The goal is the uniaxial strain along z that brings the band gap of CaSe (rock salt) to 1.75 eV, with a tolerance of 0.01 eV. The runs use PBEsol in the unnamed plane-wave code. The search is limited to the settings -3, -2.5, -1.5, -0.5, 0, +0.5, +1.5, +2, +2.5 and +3 %.

Starting at 0 %, the calculation gives 1.88 eV.
To find the direction after a result above the target, we run at +0.5 % and obtain 1.89 eV.
The direction of the last step is wrong. A run on the other side, at -0.5 %, yields 1.86 eV.
A straight line through the two latest results meets the target near -4.17 %, so the next run uses -3 % and returns 1.76 eV.
The result matches the target of 1.75 eV within the tolerance, and the search stops after four runs.